Which of 10 sheets that contain selenium has an ionisation energy of 6.328 eV, within 0.060 eV? To find out, we calculate the ionisation energy with HSE06 in VASP, one candidate at a time. The structures themselves come from an earlier relaxation with rev-vdW-DF2, not from the method used for the properties. The table below lists the band gap for each candidate, taken from earlier calculations.

| candidate | form | band gap (eV) |
|---|---|---|
| CdPSe3 | 2 layers | 2.242 |
| Ti2Tl2AsPSe10 | 2 layers | 1.592 |
| Pb2TeSe | single layer | 1.341 |
| SnSe | 3 layers | 1.244 |
| Ge2BiSbSe5 | turned 180°, Se over Sb | 0.691 |
| Sc2Ge2Se5 | single layer | 1.365 |
| PbBi2Se4 | 2 layers | 0.936 |
| Ge2TeSe | single layer | 0.905 |
| Mo2SeS3 | 2 layers | 1.855 |
| Sb4Te3Se3 | 2 layers | 0.567 |

Earlier results for sheets that contain selenium show that those with a larger band gap mostly have a higher ionisation energy. We used this to guide our choice of candidates.

Our first choice is Mo2SeS3, with a calculated ionisation energy of 6.134 eV.

The result is below the target. Following the rule of thumb, we turn to a larger band gap and try CdPSe3 (2.242 eV), which gives 6.292 eV.

With this result the crystal meets the requirement, and the search stops.